We want to find the biaxial strain in the (001) plane at which the density of Cu2SnS3 (Cc) comes to 4.520 g/cm³, to within 0.010 g/cm³, using PET-OMat-S calculations in UPET. The calculations can be done at -2, -1, 0, +1 and +2 % and at no other settings.

At 0 %, the starting point, the result is 4.629 g/cm³. Our current value was too high. Physics helps here: stretching a crystal usually lowers its density. That fixes the side of the next setting, +1 %, and the run there gave 4.572 g/cm³.

A straight line through the last two runs reaches the target at about +1.9 %. The nearest setting available is +2 %, and it gives 4.514 g/cm³. This result is inside the tolerance, so the search is complete.

The table below lists all runs described above, in the order in which they were made.

| strain (%) | density (g/cm³) |
|---|---|
| 0 | 4.629 |
| 1 | 4.572 |
| 2 | 4.514 |